**A search for maximum zone-centre phonon frequency without LO shift among crystals of the CsCl type**

Which of 13 crystals of the CsCl type has a maximum zone-centre phonon frequency without LO shift of 509.4 cm⁻¹, within 7.0 cm⁻¹? The maximum zone-centre phonon frequency without LO shift is calculated with AM05 in VASP 6.6.1, one candidate at a time. For every candidate, the mean atomic mass is known in advance, as the table shows.

<table>
<tr><th>candidate</th><th>mean atomic mass (u)</th></tr>
<tr><td>AlRu</td><td>64</td></tr>
<tr><td>AlNi</td><td>43</td></tr>
<tr><td>AlIr</td><td>110</td></tr>
<tr><td>ZnAg</td><td>87</td></tr>
<tr><td>BeNi</td><td>34</td></tr>
<tr><td>ZnCu</td><td>64</td></tr>
<tr><td>CdCu</td><td>88</td></tr>
<tr><td>MgCu</td><td>44</td></tr>
<tr><td>MnNi</td><td>57</td></tr>
<tr><td>YZn</td><td>77</td></tr>
<tr><td>YCu</td><td>76</td></tr>
<tr><td>CuAg</td><td>86</td></tr>
<tr><td>TiFe</td><td>52</td></tr>
</table>

In earlier results for crystals of the CsCl type, a lower maximum zone-centre phonon frequency without LO shift mostly came with a higher mean atomic mass, so the mean atomic mass serves as a guide.

1. The search opens with MgCu, and the result is 244.3 cm⁻¹.
2. That is too low, so a crystal with a lower mean atomic mass is next: BeNi, whose mean atomic mass is 34 u. It gives 510.3 cm⁻¹.

That matches 509.4 cm⁻¹ closely enough, so this crystal is the one.